### Finding a crystal with a given ionisation energy among films with (100) faces

Using optB88-vdW in SIESTA, we look for a crystal with an ionisation energy of 5.060 eV, within 0.060 eV, among 9 films with (100) faces. The candidates are calculated one by one. Before these calculations, all structures were relaxed with r2SCAN.

For each candidate, the band gap is known from earlier calculations, as shown in the table.

| candidate | crystal structure | film | band gap (eV) |
|---|---|---|---|
| Ge(100) | P4_32_12 | 8.9 Å, H-capped | 1.162 |
| Mg2Cd2HgTeSe4(100) | C2 | 4.8 Å | 1.397 |
| LiC(100) | Immm | 9.1 Å | 3.363 |
| AlIn2As3(100) | I-4m2 | 8.4 Å | 1.145 |
| AlGa2Sb3(100) | Imm2 | 8.7 Å | 0.792 |
| YClO(100) | P4/nmm | 9.7 Å | 4.428 |
| AlGa4As5(100) | Imm2 | 4.0 Å | 1.791 |
| LaZnSbO(100) | P4/nmm | 8.4 Å | 0.605 |
| Sr2TiSnO6(100) | P4/mbm | 11.3 Å | 2.314 |

Earlier results for films with (100) faces show that those with a larger band gap mostly have a higher ionisation energy. We use this to guide the choice.

First we calculate Mg2Cd2HgTeSe4(100) and obtain 5.838 eV.

That is too high, so the next candidate should have a smaller band gap: LaZnSbO(100), with 0.605 eV. It gives 2.938 eV.

From a linear estimate based on the last two runs, the target should lie at a band gap near 1.185 eV. The closest candidate left is Ge(100), with 1.162 eV. Its result is 5.114 eV.

This is within the tolerance, so this crystal is the one we were looking for.